To see at which biaxial strain in the (0001) plane CaCd2P2 (P-3m1) attains a mean nearest-neighbour distance of 2.657 Å, within 0.003 Å, we run a sequence of calculations with LDA in GPAW 26.7.0. The calculations are limited to a fixed set of settings, namely -1.2, 0, +1.2 and +2.4 %, and no values in between are available.

The first calculation is done at 0 %. It gives 2.637 Å. The value so far is too low. Since stretching a crystal usually moves its atoms apart, the next setting should lie on the side this indicates, and so we take +1.2 %, which gives 2.658 Å. This result is within the tolerance, so the search is finished. If we interpolate between the runs, the value of exactly 2.657 Å falls near +1.14 %.